Among 11 crystals of space group R3 that contain oxygen, one with a band gap of 1.112 eV, within 0.100 eV, is wanted. Calculations with PBE in CP2K treat one candidate at a time. Previous calculations supply the formation energy for all candidates. They are listed below.

```
candidate   formation energy (eV/atom)
LuSc2AlO6                      −3.3447
MgGeSn2O6                      −1.5324
AlInGeSnO6                     −1.6755
NaTa2AgO6                      −2.4061
CrFe3O6                        −1.5391
LuAl3O6                        −3.0434
NbAgWO6                        −2.0159
La2LuInO6                      −2.8636
Li2ZrWO6                       −2.6069
Lu3GaO6                        −3.0346
HfZn2SnO6                      −2.0238
```

Among crystals of space group R3 that contain oxygen, a higher formation energy has in earlier results mostly gone together with a smaller band gap. The search draws on this tendency.

We begin with NaTa2AgO6, which gives 2.081 eV. Since the value is too high, the next candidate should have a higher formation energy. For NbAgWO6 (−2.0159 eV/atom), the result is 1.997 eV. Too high a result points to a crystal with a higher formation energy. The choice is AlInGeSnO6, with −1.6755 eV/atom. It yields 1.237 eV. The last two results define a straight line. It reaches the target at a formation energy of roughly −1.6195 eV/atom, so CrFe3O6, at −1.5391 eV/atom, is next. Its value is 0.478 eV. After four runs, the search has not found the wanted crystal. The results and the guiding rule place its formation energy between −1.6755 eV/atom and −1.5391 eV/atom, with 1.112 eV as the aim. No untried candidate falls in this interval. The nearest value came from AlInGeSnO6, with 1.237 eV.